This section asks what biaxial strain in the (0001) plane brings the volume per atom of Fe3Co3Si2 (R3m) to 10.55 Å³. A tolerance of 0.03 Å³ applies, and the calculations use PBEsol in GPAW 26.7.0. The accessible settings are limited to -4.5, -3, -1.5 and 0 %.

Starting at 0 %, the calculation returns 10.77 Å³. The value so far is too high. It is known that stretching a crystal usually gives it more volume. The next run therefore uses -1.5 %, which gives 10.55 Å³. This result is within the tolerance. No further run is needed.